Which of 12 crystals that contain titanium has a formation energy of -2.49 eV/atom, within 0.10 eV/atom? We calculated the formation energy for one candidate at a time with r2SCAN+D3(BJ) in the unnamed code. From earlier calculations, the candidates have the following volumes per atom:

| candidate | structure | volume per atom (Å³) |
|---|---|---|
| HfTiO6 | Pm | 10.73 |
| TiW2SnS8 | C2/m | 20.20 |
| TiGeTe6 | C2/m | 29.64 |
| CaTiO3 | R3c | 11.19 |
| TiSnO4 | I4_1md | 11.19 |
| BaTiS4 | C2/c | 27.38 |
| ZrHf2TiO8 | C222 | 13.36 |
| ZrTiS4 | C2/m | 20.93 |
| ZrTiP2Cl2 | Pm | 22.08 |
| Hf2TiNbN2 | Amm2 | 13.98 |
| HfTiSi3Ge | C2 | 15.20 |
| ZrTiSe2S2 | P3m1 | 22.34 |

Among earlier results for crystals that contain titanium, those with a larger volume per atom mostly have a higher formation energy, which guides the choice here.

The first candidate is TiW2SnS8, with a formation energy of -0.84 eV/atom. Too high. A smaller volume per atom should help, so HfTiO6 (10.73 Å³) comes next, giving -2.46 eV/atom. So this is the one, and the search is complete after two runs.